We search 13 crystals of space group P6/mmm that contain silicon for a density of 7.5 g/cm³, allowing 0.3 g/cm³ either way. One candidate at a time, the density is calculated with SevenNet-l3i5 in SevenNet 0.13.0.

Here is the mean atomic mass of each candidate, known before the search begins.

\begin{tabular}{lr}
\hline
candidate & mean atomic mass (u) \\
\hline
LaRu3SiGe & 90 \\
LaFe3Si2 & 60 \\
MgCo6Si6 & 42 \\
AgRu3Si2 & 78 \\
LiRu3Si2 & 61 \\
CoSi2 & 38 \\
LaRu3Si2 & 83 \\
FeSi & 42 \\
LaIr3Si2 & 129 \\
LaZn3Si2 & 65 \\
YRu3Si2 & 75 \\
LaOs3Si2 & 128 \\
NaRu3Si2 & 64 \\
\hline
\end{tabular}

When choosing among crystals of space group P6/mmm that contain silicon, it helps that a higher mean atomic mass has mostly gone with a higher density in earlier results for such crystals. We let this guide the search.

First up is LaRu3Si2. Its density is 8.1 g/cm³. Too high. The next candidate should have a lower mean atomic mass, so we pick YRu3Si2, with 75 u, and get 7.6 g/cm³. With that, this crystal meets the target of 7.5 g/cm³, and no further candidates need checking.